Screening of crystals of space group Fm-3m for a target maximum zone-centre phonon frequency without LO shift

Calculations with r2SCAN in the unnamed code are used to find, among 11 crystals of space group Fm-3m, a crystal whose maximum zone-centre phonon frequency without LO shift equals 741 cm⁻¹ to within 30 cm⁻¹. Only one candidate is calculated at a time. Values of mean nearest-neighbour distance from earlier calculations are given below for all candidates.

| candidate | mean nearest-neighbour distance (Å) |
|---|---|
| Ba2TaFeO6 | 2.18 |
| YNbCd2O6 | 2.17 |
| LiAg7 | 2.89 |
| Hf3Sn | 3.03 |
| Cs2GePbI6 | 3.26 |
| CaSnF6 | 2.00 |
| Ba2ZrNbO6 | 2.22 |
| Sr2ScNbO6 | 2.16 |
| Ba2ZnMoO6 | 2.13 |
| Ta3W | 2.83 |
| Ba2ScRuO6 | 2.16 |

The choice of the next candidate was guided by earlier results for crystals of space group Fm-3m, according to which the maximum zone-centre phonon frequency without LO shift mostly falls as the mean nearest-neighbour distance rises.

Starting with Ba2ZnMoO6, a value of 779 cm⁻¹ is obtained. As the value exceeds the target, a candidate with a larger mean nearest-neighbour distance is chosen, namely Ba2TaFeO6 (2.18 Å), which yields 788 cm⁻¹. The result for Ba2TaFeO6 departs from the target despite the rule of thumb. Since the mean nearest-neighbour distance is evidently not all that matters, the search is continued with the remaining candidates. A crystal with a larger mean nearest-neighbour distance is required because the result lies above the target. Ba2ZrNbO6, with a mean nearest-neighbour distance of 2.22 Å, is calculated next and gives 746 cm⁻¹. As this value lies within the tolerance of the target, the search among the crystals was concluded with this candidate.